The aim here is to find the biaxial strain in the (001) plane for which Fe2Ni3Pd3 (Pm) has a volume per atom of 12.11 Å³, to within 0.02 Å³. Calculations were carried out with VASP 6.6.1 at the PBEsol level. Runs are available at -1.5, -0.75, 0, +0.75 and +1.5 % and at no other settings.

At -0.75 %, the calculated value is 12.21 Å³. The current value is too high. As stretching a crystal usually gives it more volume, the appropriate next setting is -1.5 %, and this yields 12.10 Å³. As this falls within the tolerance, the search stops, having taken two runs in total.